Using PET-MAD-S 1.6 in UPET, we calculate the density of 12 crystals that contain oxygen one by one until a value of 3.9 g/cm³, within 0.2 g/cm³, turns up.

Below, each candidate appears with its mean atomic mass, which is already known.

| candidate | structure | mean atomic mass (u) |
|---|---|---|
| AlGaAg2O4 | P-3m1 | 47.1 |
| TiGeO4 | Pmma | 30.7 |
| LaYScAlO6 | R3 | 39.6 |
| HgGeO3 | R32 | 64.2 |
| InHgO2 | P6_3/mmc | 86.9 |
| GeO2 | P4_12_12 | 34.9 |
| MgAl2O4 | spinel | 20.3 |
| HfSiO4 | I4_1/amd | 45.1 |
| TiWO5 | Amm2 | 44.5 |
| BaSrTi2O6 | Cm | 41.7 |
| CaTi2PbO6 | P4/mmm | 43.9 |
| Na4SnO4 | P-1 | 30.5 |

Among crystals that contain oxygen, a higher mean atomic mass has mostly gone with a higher density in earlier results, and this guides which candidate we try. The first candidate is CaTi2PbO6, with a density of 6.2 g/cm³. That result is too high, so a crystal with a lower mean atomic mass comes next: MgAl2O4, whose mean atomic mass is 20.3 u. It gives 3.6 g/cm³. Following a straight line through the last two points, we look for a mean atomic mass near 23.0 u. That leads to Na4SnO4 (30.5 u), with a result of 3.4 g/cm³. Contrary to the rule of thumb, Na4SnO4 takes us further from the target. The mean atomic mass is clearly not the only factor, and we continue. Because the result is too low, GeO2 is calculated next. Its mean atomic mass of 34.9 u is higher, and it yields 3.9 g/cm³. The value is within the tolerance, so the search ends with this crystal after four runs.